## Search over share of K replaced by Li for a chosen transverse speed of sound of KI (rock salt)

At which share of K replaced by Li does the transverse speed of sound of KI (rock salt) come to 1.6 km/s, within 0.1 km/s? Calculations with PET-OMAD-S in UPET 0.3.1 answer this. Results are available for 0, 25, 75 and 100 %, and nowhere in between.

At 0 %, the starting run gives 1.3 km/s. With the first run at an extreme setting and a result below the target, there is no room to go further out. The search continues with 75 % and obtains 1.6 km/s. Since this lies within the tolerance of the target, no further runs are needed.